# Search over pressure for a target band gap of LaClO (P4/nmm)

Calculations with SIESTA 5.4.2 at the PBEsol+D3 level are used to find the pressure at which LaClO (P4/nmm) has a band gap of 3.75 eV ± 0.01 eV. The data set contains runs at 0, 1.5, 3 and 4.5 GPa and at no other settings.

The search starts at 0 GPa, which gives 3.88 eV.
The search started at an end of the setting range. That run gave a value above the target, so the remaining candidates all lie on one side of it. 3 GPa is next and gives 3.75 eV.
With 3.75 eV at 3 GPa, the target of 3.75 eV is met after two runs.